Search over biaxial strain in the (001) plane for a given density of states near the Fermi level of LuYZrTa (Pmm2)

For LuYZrTa (Pmm2), the density of states near the Fermi level depends on the biaxial strain in the (001) plane. Runs with r2SCAN in GPAW 26.7.0 find the biaxial strain in the (001) plane that gives 1.04 states/eV per atom, within 0.01 states/eV per atom. Only the settings -2.25, -1.5, -0.75 and 0 % can be computed.

Run 1 is at −0.75 %. It gives 1.00 states/eV per atom. This is too low. The direction is not yet known, so a second run is made at −2.25 %. It gives 1.09 states/eV per atom. The last two runs define a straight line. It meets the target near −1.42 %. The closest setting is −1.5 %, which gives 1.05 states/eV per atom. The target 1.04 states/eV per atom is met within the tolerance. The search ends here.